For ZrMoSi4 (P2), we look for the strain along [001] under uniaxial stress that brings the volume per atom to 14.46 Å³, allowing a tolerance of 0.01 Å³. Each run is an LDA calculation in CP2K. Keep in mind that runs are possible at -1.6, -0.8, 0, +0.8 and +1.6 % and at no other settings.

At 0 %, the first calculation yields 14.39 Å³. We know that stretching a crystal usually gives it more volume. With the current value too low, this points to +1.6 % as the next setting, and the run there gives 14.53 Å³. A linear estimate from the last two runs points to about +0.80 %. The nearest setting we can use is +0.8 %, and it gives 14.46 Å³. This value is close enough to the target, so the search is finished.